Using TASK in GPAW, we go through 11 crystals that contain selenium one at a time, looking for a minimum direct gap of 2.5 eV within 0.2 eV. Before these calculations, the crystal structures were relaxed with a different method, r2SCAN. The mean atomic mass is already known for every candidate, as listed below.

| candidate | structure | mean atomic mass (u) |
|---|---|---|
| Ag2Se | Cmcm | 98.2 |
| MgSe | P4_2/mnm | 51.6 |
| Zn2TeSe | P3m1 | 84.3 |
| ZnCdSeS | Pmm2 | 72.2 |
| Cd2Hg2Te3Se | P3m1 | 136.0 |
| SnSe2 | I-42d | 92.2 |
| GaAgHg2Se3S | Cm | 106.0 |
| BaZrSe3 | cubic perovskite | 93.1 |
| K2Se | antifluorite | 52.4 |
| CaCo2Se4 | spinel | 67.7 |
| CdHg2Se2S | Imm2 | 117.3 |

We can use a trend from earlier results. For crystals that contain selenium, the minimum direct gap is mostly smaller where the mean atomic mass is higher.

We begin with K2Se, which gives 4.8 eV. The value is too high. Going to a higher mean atomic mass, the next candidate is SnSe2 at 92.2 u, giving 2.4 eV. So this is the crystal we wanted, and the search ends here.